**Volume per atom of W4Se3S5 (Pm) as a function of biaxial strain in the (001) plane**

For W4Se3S5 (Pm), which biaxial strain in the (001) plane gives a volume per atom of 19.9 Å³? Within 0.1 Å³ is close enough. Calculations with r2SCAN+D3(BJ) in GPAW 26.7.0 will tell. Runs are only possible at 0, +1, +2 and +3 %.

We start at +1 %. The result is 19.2 Å³.

The current value is too low. It is known that stretching a crystal usually gives it more volume. This points towards +3 %, which gives 19.9 Å³. The target is met, so the search finishes.